Target: a volume per atom of 17.3 Å³ for BeSe (zinc blende), within 0.1 Å³, to be reached by adjusting the share of Se replaced by S. Runs use PET-OMat-S in UPET. We can run at 0, 25, 50, 75 and 100 %, nothing in between.

The first run, at 75 %, gives 15.2 Å³. Too low. With one point the direction is unknown, so the next run is at 50 %, giving 15.9 Å³. A linear estimate from the last two runs points to about 0 %. The closest available setting, 0 %, gives 17.4 Å³. Target reached within the tolerance after three runs, so no further runs are needed.